The strain along [001] under uniaxial stress at which Nb2V2CN3 (Imm2) reaches the transverse strain I was after

For Nb2V2CN3 (Imm2), I searched for the strain along [001] under uniaxial stress that sets its transverse strain to −0.3 %, within 0.1 %, using r2SCAN in VASP 6.6.1. Only the following settings could be computed: -3, -1.5, +1.5 and +3 %.

I began with −3 %, which gives 0.8 %. So far the value was too high. It is well established that a crystal that is stretched in one direction usually shrinks across it, so the next setting to try was +1.5 %, and it gave −0.3 %. This is within the tolerance, so the search is over.